Using r2SCAN in the unnamed plane-wave code, we searched for the strain along [010] under uniaxial stress that brings the density of CuPtAsS2 (Cmc2_1) to 7.547 g/cm³, with a tolerance of 0.007 g/cm³. Our runs are restricted to -2.4, -1.2, 0, +1.2 and +2.4 %, which means any answer must come from among these points.

At +1.2 %, the first calculation returned 7.511 g/cm³.

Since stretching a crystal usually lowers its density, and the value found so far was too low, the search shifted to -1.2 %, where the result was 7.581 g/cm³.

A straight line through the last two runs reaches the target at about 0.0 %. The nearest available setting is 0 %, and the run there gave 7.547 g/cm³.

That is close enough to the target of 7.547 g/cm³, and no further runs were needed.